**Setting the ionisation energy of Si (diamond) through the choice of thickness of a hydrogen-capped film with (001) faces**

The aim is the thickness of a hydrogen-capped film with (001) faces that brings the ionisation energy of Si (diamond) to 5.28 eV, within 0.03 eV. Calculations with PBE in GPAW answer this. The accessible settings are limited to 4.1, 6.8, 9.6 and 12.3 Å.

A first run at 4.1 Å gives 5.67 eV. The value from the first run, made at an extreme setting, exceeds the target. The search therefore moves to the settings on one side, starting with 6.8 Å, which gives 5.30 eV. This is within tolerance: 6.8 Å gives 5.30 eV, found in two runs.